### Selection of crystals of space group P3m1 by effective hole mass

The search looked for an effective hole mass of 0.391 mₑ, within 0.010 mₑ, among 11 crystals of space group P3m1. Each candidate was calculated in turn in GPAW at the MS2 level.

Values of band gap from earlier calculations were available for all candidates and are given below.

```
candidate   band gap (eV)
MgBeSe2              3.37
Al3As2P              1.74
AlGa2AsP2            1.58
GaBN2                3.13
GaAlP2               1.96
Al2SbAs              0.91
AlB2AsP2             0.94
InBN2                0.84
MgZnSe2              2.08
Zn5CdSe2S4           1.74
Mg3Te2Se             2.54
```

For crystals of space group P3m1, earlier results indicated that the effective hole mass was mostly larger where the band gap was larger. This rule guided the search.

1. For the first candidate, Al2SbAs, the result was 0.281 mₑ.
2. The result was too low, so a crystal with a larger band gap was taken next: AlGa2AsP2, whose band gap is 1.58 eV. It gave 0.218 mₑ.
3. Contrary to the rule of thumb, AlGa2AsP2 gave a value further from the target. The band gap alone did not decide the outcome. A candidate with a larger band gap was needed because the result was too low. GaBN2, with 3.13 eV, gave 0.654 mₑ.
4. From the last two results, a straight line gave a band gap of about 2.20 eV for the target. MgZnSe2, at 2.08 eV, was the nearest remaining crystal and gave 0.387 mₑ.

This was the crystal sought, and the search ended after four runs.